Which of 10 crystals that contain lithium has a volume per atom of 19.997 Å³, within 0.600 Å³? To find out, we calculate the volume per atom with PBE in SIESTA 5.4.2 for one candidate after another.

The mean atomic mass of each candidate is already known and is listed below.

| candidate | structure | mean atomic mass (u) |
|---|---|---|
| LiPd2As | Heusler | 73.68 |
| Li2SiO3 | Cmc2_1 | 14.99 |
| RbLiS | P6_3/mmc | 41.49 |
| LiInW2O8 | P2 | 51.45 |
| Na8Li3InPb4 | P-6m2 | 71.77 |
| LiFePO4 | R-3 | 22.54 |
| NaLiSn4O6 | P-3m1 | 50.06 |
| Li3AlGaInO6 | Cm | 27.36 |
| LiAl2Rh | Heusler | 40.95 |
| KLiNb2O6 | R32 | 32.78 |

Earlier results for crystals that contain lithium show that those with a higher mean atomic mass mostly have a larger volume per atom. This guides the choice of the next candidate.

Starting with Li2SiO3, we obtain 10.197 Å³. Since the value falls short of the target, RbLiS was taken next because of its higher mean atomic mass of 41.49 u. The result is 25.821 Å³. From a linear estimate based on the last two results, the target should lie at a mean atomic mass of roughly 31.61 u. We take KLiNb2O6, whose mean atomic mass of 32.78 u is nearest, and get 12.406 Å³. A straight line through the last two results puts the target at a mean atomic mass of about 37.71 u. Of the remaining candidates, LiAl2Rh comes nearest (40.95 u), and it gives 13.893 Å³. The search ends here without a match. Judging by the results so far and the rule that guided the search, the crystal we are looking for should have a mean atomic mass between 40.95 u and 41.49 u, but none of the candidates not yet computed falls in that range. The closest result came from RbLiS, at 25.821 Å³.